Runs with GFN1-xTB in tblite determine at which strain along [0001] under uniaxial stress the volume per atom of Si3Ge5Sn2 (R3m) comes to 24.932 Å³, within 0.020 Å³. The available settings are limited to -1.5, -0.75, 0, +0.75 and +1.5 %.

Starting at -1.5 %, the result is 24.726 Å³. Because stretching a crystal usually gives it more volume, a value that is too low points to the next setting, 0 %. It gives 24.898 Å³. The last step went the right way but not far enough, so +1.5 % is next. It gives 25.074 Å³. With the target bracketed by 0 % and +1.5 %, the run at +0.75 % gives 24.987 Å³. Settings 0 % and +0.75 % are neighbours, and their results lie on either side of the target, 24.932 Å³. Neither is within tolerance, so no setting qualifies. The closest result is 24.898 Å³, for 0 %, and a straight line between the two reaches the target at about +0.29 %.